Question: at which pressure does the lattice parameter a of Fe2PdPt (Cmmm) reach 5.300 Å, within 0.005 Å? Answered by calculations with PET-OMat-S in UPET. Available settings for the runs: 0, 2, 4, 6 and 8 GPa. No other values can be run.

At 0 GPa the first run gives 5.442 Å. The value is too high. Pressure usually shortens the lattice parameters, so the search moves to 4 GPa, which gives 5.287 Å. Between 0 GPa and 4 GPa: next setting 2 GPa, result 5.299 Å. That meets the target 5.300 Å within tolerance. Search stopped after three runs. Exactly 5.300 Å would lie at about 1.99 GPa, interpolated from the runs.

All runs described above are listed below in the order they were made.

| pressure (GPa) | a (Å) |
|---|---|
| 0 | 5.442 |
| 4 | 5.287 |
| 2 | 5.299 |